Finding a target formation energy among crystals of space group Cm

Among 12 crystals of space group Cm, one with a formation energy of -0.3322 eV/atom, within 0.0700 eV/atom, is sought. Calculations use PBE+D3(BJ) in CP2K, for one candidate at a time. Earlier calculations give the volume per atom of each candidate. The table lists these values.

```
candidate	volume per atom (Å³)
AlGaIn2O6	11.6
AlAuBr2Cl2	25.8
Al5InN6	11.2
Al4As3P	22.1
AlB5PN5	11.9
Ge2SeS3	26.0
Ga2In4Sb3As3	29.9
GaB4P5	12.9
Si3Ge5Sn4	26.1
Ga2In4As3N3	19.9
MgZn2CdO4	13.3
Li3PSeS3	19.3
```

Among crystals of space group Cm, earlier results link a larger volume per atom to a higher formation energy in most cases. This guides the search.

The first candidate is AlAuBr2Cl2. Its formation energy comes out at -0.9246 eV/atom.

Too low. The next candidate should have a larger volume per atom. Ga2In4Sb3As3, at 29.9 Å³, gives -0.1039 eV/atom.

Too high. The next candidate should have a smaller volume per atom. Si3Ge5Sn4, at 26.1 Å³, gives 0.0962 eV/atom.

The result for Si3Ge5Sn4 moved away from the target. This goes against the rule of thumb. So the volume per atom is not all that counts. The search goes on. Since the result is too high, Ge2SeS3 comes next. Its volume per atom of 26.0 Å³ is smaller. The calculation gives -0.3197 eV/atom.

With -0.3197 eV/atom, Ge2SeS3 meets the target. The search ends after four runs.